Out of 12 crystals of three elements, the aim was to find one with a quasiparticle mass enhancement of 2.42, allowing 0.07. Candidates were calculated one after another with PBEsol+DMFT in w2dynamics. Before these calculations, the crystal structures had been relaxed with PBEsol. DMFT describes the paramagnet at 600 K.

The table below lists the maximum lasting d-shell moment of each candidate, taken from earlier calculations.

| candidate | max. lasting moment of a d shell (μB) |
|---|---|
| InFePb (Ima2) | 1.84 |
| NbGaN2 (P3m1) | 0.11 |
| ZnCu3S4 (P-43m) | 0.04 |
| ZrV3C4 (Pm-3m) | 0.17 |
| Nb3Co4Ag (R-3m) | 0.61 |
| Sr3MnN3 (P6_3/m) | 1.57 |
| ZnCuS2 (P-4m2) | 0.04 |
| CrPt2W5 (P-4m2) | 0.89 |
| Co3Ni4Pt (P2/m) | 1.12 |
| TaNbFe6 (P4/mmm) | 0.76 |
| Nd2CuO4 (I4/mmm) | 0.17 |
| GaCo4Ru3 (P4/mmm) | 0.36 |

Earlier data on crystals of three elements showed a larger maximum lasting d-shell moment mostly paired with a larger quasiparticle mass enhancement. The next candidate was chosen with this in mind.

The first candidate was Sr3MnN3, whose quasiparticle mass enhancement came out as 2.80. Since the last result was too high, a candidate with a smaller maximum lasting d-shell moment was taken. For Co3Ni4Pt (1.12 μB), 2.53 was obtained. A straight line through the last two results put the target at a maximum lasting d-shell moment of about 0.94 μB. Of the remaining candidates, CrPt2W5 came nearest, at 0.89 μB, and gave 1.29. After three runs, the search was stopped. The results gathered and the guiding rule placed the maximum lasting d-shell moment of the wanted crystal between 0.89 μB and 1.12 μB, but no remaining candidate had a value there. Of the crystals computed, Co3Ni4Pt came closest, with 2.53.